## Search among crystals that contain arsenic for a given minimum direct gap

We screen 11 crystals that contain arsenic for a minimum direct gap of 1.778 eV, within 0.070 eV, calculating one candidate after another with PBE+D3(BJ) in PySCF 2.15.1. Before the calculations, each structure was relaxed with PBEsol. The table lists the known mean atomic mass of every candidate.

| candidate | structure | mean atomic mass (u) |
|---|---|---|
| Al2B3As5 | R3m | 46.10 |
| AlBAs2 | P-4m2 | 46.91 |
| GaAlAs2 | P-4m2 | 61.64 |
| AlGa2As3 | P3m1 | 65.20 |
| Ga2AsP | P-4m2 | 61.34 |
| Al3AsP2 | P3m1 | 36.30 |
| AlInAs2 | P-4m2 | 72.91 |
| In4AsP3 | Cm | 78.39 |
| BAs | zinc blende | 42.87 |
| Al2AsP | Pmc2_1 | 39.96 |
| Al4SbAs2P | R3m | 51.31 |

Among crystals that contain arsenic, a higher mean atomic mass has mostly gone with a smaller minimum direct gap in earlier results. The search uses this as a guide. The minimum direct gap of In4AsP3, the first candidate, comes out as 0.341 eV. The value is below the target. A candidate with a lower mean atomic mass, Ga2AsP at 61.34 u, gives 1.077 eV. The last two results, joined by a straight line, point to a mean atomic mass of about 45.10 u. The nearest candidate left is Al2B3As5 (46.10 u), which gives 0.650 eV. The result for Al2B3As5 moved away from the target, against the rule of thumb, so the mean atomic mass does not decide alone. The search continues. To raise the result, Al3AsP2 is chosen for its lower mean atomic mass of 36.30 u. It gives 2.409 eV. By a straight line through the two latest results, the target lies near a mean atomic mass of 39.82 u. Al2AsP, at 39.96 u, is nearest and gives 1.824 eV. The result is within tolerance, and the search ends with this crystal after five runs.